We looked for a crystal with an entropy at 298 K of 18 J/(K·mol of atoms), give or take 1 J/(K·mol of atoms), among 11 crystals that contain scandium. Candidates were calculated one by one with PET-OMAD-S in UPET 0.3.1.

Here is the mean atomic mass of every candidate, known beforehand:

| candidate | mean atomic mass (u) |
|---|---|
| ScAl (CsCl type) | 35.97 |
| Sc3AlC (Pm-3m) | 34.77 |
| ScGa2Cu3O6 (C2/m) | 39.25 |
| MgSc (CsCl type) | 34.63 |
| YScSi2O7 (C2) | 27.46 |
| Sc2InN3 (P-3m1) | 41.13 |
| ScNbO4 (P2/c) | 33.64 |
| YScGaN3 (P3m1) | 40.93 |
| YSc3Ag4 (Im-3m) | 81.91 |
| ScGaInN3 (P3m1) | 45.25 |
| ScZr2B6 (R-3m) | 32.47 |

In earlier results for crystals that contain scandium, the ones with a higher mean atomic mass have mostly had a higher entropy at 298 K too. We use this to pick the next candidate. Starting with YScSi2O7, we get 16 J/(K·mol of atoms). The result is below the target, so the next candidate should have a higher mean atomic mass. ScZr2B6, with 32.47 u, comes out at 12 J/(K·mol of atoms). ScZr2B6 didn't behave as the rule of thumb suggests, and the result drifted from the target. Other factors besides the mean atomic mass matter here, and we keep going. Since that is too low, we pick Sc2InN3, whose mean atomic mass is higher at 41.13 u. Its result is 19 J/(K·mol of atoms). That matches the target of 18 J/(K·mol of atoms), so the search ends here.